### Finding a crystal with a set density among crystals that contain boron

This search covers 11 crystals that contain boron and looks for a density of 5.7 g/cm³ within 0.3 g/cm³, using PBE as implemented in VASP for one candidate after another.

Below is the mean atomic mass of each candidate, known before the search starts.

\begin{tabular}{lr}
\hline
candidate & mean atomic mass (u) \\
\hline
ZrB (zinc blende) & 51.0 \\
Pd4B (I-43m) & 87.3 \\
MgB (P2\_13) & 17.6 \\
W2B5 (P6/mmm) & 60.2 \\
Mg2PtB6 (R-3m) & 34.3 \\
NaB3 (Cu3Au type) & 13.9 \\
B3As (Cu3Au type) & 26.8 \\
Li2B (I4/mcm) & 8.2 \\
BSe (P2\_1/c) & 44.9 \\
BaErB4 (R3m) & 58.0 \\
In2BAs3 (P-6m2) & 77.5 \\
\hline
\end{tabular}

Earlier results for crystals that contain boron show that those with a higher mean atomic mass mostly have a higher density. We use this to guide the choice among the candidates.

We start with ZrB, which gives 4.6 g/cm³. Below target, so we go to W2B5, whose mean atomic mass is higher at 60.2 u. Result: 8.8 g/cm³. From the two latest results, a straight line gives a mean atomic mass of roughly 53.4 u. Among those left, BaErB4 is nearest with 58.0 u, and its result is 5.7 g/cm³. This is close enough to the target of 5.7 g/cm³, and the search ends with this crystal after three runs.